The strain along [100] under uniaxial stress at which the uniaxial stress of ThZrTiO6 (Cm) reaches 1.5 GPa, within 0.3 GPa, is determined from calculations with HSE06 in the unnamed code. Only the settings -1.6, -0.8, +0.8 and +1.6 % could be sampled in the runs.

A first run at -1.6 % gives -2.6 GPa. Because more stretching needs more tensile stress, and the current value is too low, the search was moved to -0.8 %. There, -1.3 GPa was obtained. A straight line through the last two results reaches the target at about +0.92 %. The nearest available setting, +0.8 %, gives 1.4 GPa. The target value, 1.5 GPa, is thus reached within the tolerance, and the search was stopped.